The biaxial strain in the (0001) plane is sought at which BaPb3 (R-3m) has a volume per atom of 31.996 Å³, to within 0.050 Å³. The volume per atom is calculated with PET-OMAD-S using UPET 0.3.1. Runs can be performed at -2.25, -1.5, -0.75 and 0 %, and at no other setting.

Run 1 is made at 0 % and gives 32.660 Å³.

It is known that stretching a crystal usually gives it more volume. As the value was too high, the search moved to −0.75 %, and the result was 32.336 Å³.

From a straight line through the two latest runs, the target lies at about −1.54 %. The nearest setting available is −1.5 %. It gives 32.012 Å³.

The deviation from the target is within the tolerance. The search therefore ends.

Table of all runs, listed in the order in which they were carried out:

| strain (%) | volume per atom (Å³) |
|---|---|
| 0 | 32.660 |
| −0.75 | 32.336 |
| −1.5 | 32.012 |